For BaSnN3 (cubic perovskite), the pressure yielding a lattice parameter a of 4.2095 Å to within 0.0030 Å is sought. PET-MAD-S 1.6 calculations with UPET are used for this purpose. Calculations were restricted to 0, 1.5, 3 and 6 GPa.

At 0 GPa, a value of 4.2403 Å is obtained. 1.5 GPa was tried next, because the value so far was too high and pressure usually shortens the lattice parameters. It gave 4.2243 Å. A straight line through the last two runs reaches the target at about 2.9 GPa. The nearest available setting, 3 GPa, gives 4.2092 Å. The tolerance is therefore satisfied, and the search was completed after three runs.